On the pressure required for a target lattice parameter a in ScInN2 (R-3m)

Calculations with PBE in the unnamed code serve to establish the pressure at which ScInN2 (R-3m) attains a lattice parameter a of 3.272 Å, within 0.002 Å. The available runs are restricted to the settings 0, 2, 4, 6 and 8 GPa.

The initial run is made at 4 GPa and gives 3.260 Å.

The last value was too low. Because pressure usually shortens the lattice parameters, the search continued at 2 GPa, where the value is 3.271 Å. With this result the target of 3.272 Å is met within the tolerance, and the search ends.